Searching crystals that contain cobalt for a target longitudinal speed of sound

Among 11 crystals that contain cobalt, one with a longitudinal speed of sound of 5.10 km/s, within 0.07 km/s, is sought. Each candidate gets a separate PET-OMat-S calculation in UPET 0.3.1. The mean atomic mass is already known for every candidate:

```
candidate    structure  mean atomic mass (u)
Co2Pt2SiSn3         Pm                 111.5
CrCoB8            C2/m                  19.7
HfCo3             R-3m                  88.8
AlCo2Cu         P4/mmm                  52.1
MnCo2Ni4Ru       P-4m2                  63.6
MnCo3             R-3m                  57.9
Co9Ni2Pt        P4/mmm                  70.2
Co5Ni2Pt3         P3m1                  99.7
SrCoF6            R-3m                  32.6
MnCo2Ni           Pmm2                  57.9
Co3Pd2           P-3m1                  77.9
```

Among crystals that contain cobalt, earlier results link a higher mean atomic mass to a lower longitudinal speed of sound in most cases. The search uses this.

Candidate one is MnCo3, at 5.32 km/s. This is too high, so the next candidate has a higher mean atomic mass: MnCo2Ni4Ru, at 63.6 u. It gives 5.51 km/s. Contrary to the rule, the result for MnCo2Ni4Ru is further from the target. Other factors besides the mean atomic mass play a part, and the search proceeds. Since the result lies above the target, Co9Ni2Pt comes next, with a higher mean atomic mass of 70.2 u. Its value is 5.25 km/s. Drawing a straight line through the two latest points gives a mean atomic mass near 74.0 u, so Co3Pd2 (77.9 u) is next. It gives 5.11 km/s. The search ends here. This crystal meets the target of 5.10 km/s.